So here's the problem: of 12 crystals of space group I-4m2, which one has an effective electron mass of 0.20 mₑ, to within 0.02 mₑ? We'll compute the effective electron mass one candidate at a time, with PBEsol in Quantum ESPRESSO. We can start from what earlier calculations tell us, namely the minimum direct gap of each candidate:

```
candidate   minimum direct gap (eV)
Al3Sb2As                        0.9
MgZn2Se2S                       1.8
Sc2AlInN4                       1.5
La3Ti2N3O4                      0.9
Al2Ga2InP5                      1.2
ZrHfGe2O8                       4.3
AlIn2N3                         0.5
AlGa2N3                         2.4
ScGa2N3                         2.4
HfGeO4                          3.3
Zn2Cd3TeS4                      0.5
GaB2P3                          0.4
```

For crystals of space group I-4m2, the minimum direct gap and the effective electron mass have mostly risen together in earlier results: a larger minimum direct gap, a larger effective electron mass. That tells us where to look next. So we try MgZn2Se2S first, and the effective electron mass is 0.15 mₑ. We're under the target, so the next candidate should have a larger minimum direct gap. AlGa2N3 has 2.4 eV, and it comes out at 0.21 mₑ. That is within the tolerance, so this crystal is the one we were looking for, found after two runs.